I looked for the biaxial strain in the (100) plane that brings the mean nearest-neighbour distance of NbAlB4 (Pmmm) to 1.99 Å, within 0.01 Å, using PET-MAD-S 1.6 in UPET 0.3.1 and trying one setting after another. The settings open to us are -1.2, 0, +1.2 and +2.4 %, and no other values can be run.

My starting point was 0 %, and the result there was 1.96 Å. The value so far was too low, and since stretching a crystal usually moves its atoms apart, the next setting had to lie on the side that corrects this. I chose +2.4 %, which gave 1.99 Å. Since this lies within the tolerance, the search was complete after two runs.